This search looks for the biaxial strain in the (0001) plane at which the volume per atom of ZnCdTe2 (R3m) equals 33.5 Å³, to within 0.1 Å³. All runs are done with PBE in VASP. The available settings are 0, +0.75, +1.5 and +2.25 %, and no others can be run.

A first run at 0 % gives 32.8 Å³. The current result is too low, and stretching a crystal usually gives it more volume. The search therefore continues with +1.5 %, which gives 33.5 Å³. This result is close enough to the target, so no further run is needed.